The task is to pick, from 16 indium-doped crystals that contain sulfur, a crystal whose change in volume per atom is 1.663 %, within 0.200 %. The change in volume per atom is computed with r2SCAN+rVV10 in the unnamed plane-wave code, one candidate after another. Here is the distance to the site's neighbours for each candidate, taken from earlier calculations:

```
candidate   crystal structure                      defect  mean distance to neighbours (Å)
AgGaS2                  I-42d  In-doped, cell of 32 atoms                            2.457
V2AuPdS4                P-3m1  In-doped, cell of 32 atoms                            2.510
BeCd3Se2S2               Cmm2  In-doped, cell of 32 atoms                            2.621
Pb3TeSeS                 P3m1  In-doped, cell of 24 atoms                            2.968
Zn2Cd2SeS3                R3m  In-doped, cell of 32 atoms                            2.550
GaCuHg2S4                 I-4  In-doped, cell of 32 atoms                            2.514
PdS                    P4_2/m  In-doped, cell of 32 atoms                            2.568
GeSeS                   P-3m1  In-doped, cell of 24 atoms                            2.571
Pb6Te2Se3S               P3m1  In-doped, cell of 36 atoms                            2.988
GeSnSeS                    Pm  In-doped, cell of 32 atoms                            2.683
PtS2                CdI2 type  In-doped, cell of 27 atoms                            2.582
Cu2ZnSnS4              Pmn2_1  In-doped, cell of 32 atoms                            2.463
CdSn5S6                    Pm  In-doped, cell of 24 atoms                            2.676
AlGa7Se5S3               P3m1  In-doped, cell of 48 atoms                            2.543
Hg3TeS2                  P3m1  In-doped, cell of 24 atoms                            2.609
BaBBiS4                   P-1  In-doped, cell of 42 atoms                            2.435
```

In indium-doped crystals that contain sulfur, the distance to the site's neighbours and change in volume per atom have tended to move in opposite directions in earlier results: a larger distance to the site's neighbours mostly means a smaller change in volume per atom. That guides the search.

The first candidate is In-doped Cu2ZnSnS4, with a change in volume per atom of -0.024 %. Since the result is too low, I moved to a crystal with a smaller distance to the site's neighbours, namely In-doped BaBBiS4 (2.435 Å), which gives 1.655 %. So this is the one, and the search ends after two runs.